# Finding the biaxial strain in the (001) plane that gives Cd4Te3Se (P-43m) a set in-plane stress

At which biaxial strain in the (001) plane would the in-plane stress of Cd4Te3Se (P-43m) come to 0.60 GPa, within 0.08 GPa? We answered this with bond-order runs in LAMMPS 22 Jul 2025. The search was limited to the settings for which runs were possible, namely -1.6, -0.8, +0.8 and +1.6 %.

The first run, at +1.6 %, gave 0.85 GPa.

The result so far was too high. It is known that more stretching needs more tensile stress, so +0.8 % was chosen next and gave 0.43 GPa.

The search ended without a match. +0.8 % and +1.6 % were adjacent settings whose results bracketed 0.60 GPa, yet both fell outside the tolerance. +0.8 % came closest with 0.43 GPa. Linear interpolation put the target at roughly +1.12 %.